Finding the share of Sn replaced by Ge that gives Sn2Te (P2_1/m) the wanted volume per atom

I searched for the share of Sn replaced by Ge that gave Sn2Te (P2_1/m) a volume per atom of 32.64 Å³ within 0.40 Å³, calculating each setting with r2SCAN+rVV10 in the unnamed plane-wave code. I was limited to runs at 0, 37.5, 50, 87.5 and 100 %, so no intermediate settings were tried.

Starting at 50 %, I got 31.49 Å³.

This was too low. With only one result I could not tell which way to move, so the second run was at 0 %, giving 36.16 Å³.

Drawing a straight line through the last two results put the target at roughly 38 %, so I ran the closest available setting, 37.5 %. It gave 32.65 Å³.

That matched the target of 32.64 Å³ within the tolerance, so I stopped.